We have 11 crystals that contain calcium and want one with a shear modulus of 42 GPa, allowing 2 GPa. Calculations with PBEsol in the unnamed plane-wave code are made for one candidate at a time.

We start from values of formation energy that were already calculated for every candidate:

```
candidate,structure,formation energy (eV/atom)
CaCoNiSn2,I-4m2,-0.29
CaMgZnO3,P3m1,-2.23
CaCu2,I4/mmm,0.04
SrCaNb2O6,Fm-3m,-2.87
CaPbO3,R-3,-1.84
Ca2AsH,P4/mmm,-0.92
Ba2CaNb4PbO12,I4/mmm,-2.70
CaSeO4,Cmcm,-1.73
Ca2MgO3,P-3m1,-2.89
CaLiP,P-62m,-1.07
Ca3ZnO4,P4/mmm,-2.58
```

Among crystals that contain calcium, a higher formation energy has mostly gone together with a lower shear modulus in earlier results, and this guides our choice. Our first candidate, Ca2MgO3, has a shear modulus of 81 GPa. The value lies above the target. Moving to a higher formation energy, we calculate CaLiP, whose formation energy is −1.07 eV/atom, and get 43 GPa. The search is finished, since this crystal comes close enough to 42 GPa. It took two runs.